# A wanted ionisation energy among films that contain magnesium

Among 12 films that contain magnesium, the one with an ionisation energy of 5.4 eV, within 0.1 eV, is sought. The ionisation energy is calculated for one candidate at a time, with HSE06 in the unnamed code.

The band gap of each candidate is known from earlier calculations. The values are listed below.

```
candidate,crystal structure,film,band gap (eV)
Mg2Zn2HgSe5(100),I-4m2,4.1 Å,2.69
MgZn2P2(11-20),P-3m1,3.9 Å,2.17
MgZn2N2(10-11),P-3m1,7.7 Å,1.44
MgTe(11-20),NiAs type,10.5 Å,1.83
MgTiO3(11-20),R3c,5.1 Å,5.05
Mg2AlAgS4(100),I-42m,14.2 Å,2.50
Mg2Cd3Te3Se2(010),Cm,6.7 Å,2.66
Mg3N2(11-20),R-3c,8.1 Å,1.26
MgZn2Hg2Te5(100),I-4m2,6.7 Å,1.66
MgGeO3(10-11),R-3,8.2 Å,4.17
La2MgMnO6(11-20),R-3,8.2 Å,3.12
Mg2InCuS4(100),I-42m,14.0 Å,2.27
```

For films that contain magnesium, earlier results indicate that band gap and ionisation energy mostly rise together. The candidates are chosen with this in mind. The first candidate is Mg2AlAgS4(100). Its ionisation energy comes out as 6.9 eV. The result is too high. A smaller band gap is therefore sought. MgZn2N2(10-11) is chosen (1.44 eV), and it gives 4.4 eV. A linear estimate points to a band gap of about 1.86 eV. Among the remaining crystals, MgTe(11-20) is closest (1.83 eV). For it, 5.8 eV is found. The target is placed at a band gap of about 1.72 eV by a straight line. The nearest candidate left is MgZn2Hg2Te5(100), with 1.66 eV. It gives 5.4 eV. The target is met by MgZn2Hg2Te5(100), with 5.4 eV. In all, four runs were made.